The target is a band gap of 2.6 eV, with a tolerance of 0.3 eV, and the candidates are 9 crystals of space group P-62m. Their band gap is calculated individually with PBE0@PBE in GPAW 26.7.0. Structural relaxation preceded the calculations and was carried out with PBE.

The table below gives the known mean atomic mass of every candidate.

```
candidate  mean atomic mass (u)
Mg4PBr5                      53
NaSrP                        47
CaBPF10                      21
Mg4PI5                       76
Mg4PCl5                      31
BaBPF10                      28
SrBPF10                      25
NaO                          19
PbBPF10                      34
```

Within crystals of space group P-62m, those with a higher mean atomic mass have in earlier results mostly shown a smaller band gap. The next candidate is chosen with this in mind.

SrBPF10 is calculated first and gives 10.5 eV. The result exceeds the target. The next candidate is therefore Mg4PI5, whose mean atomic mass is higher at 76 u. Its result is 2.7 eV. The crystal thus meets the target of 2.6 eV, and no further candidate is examined.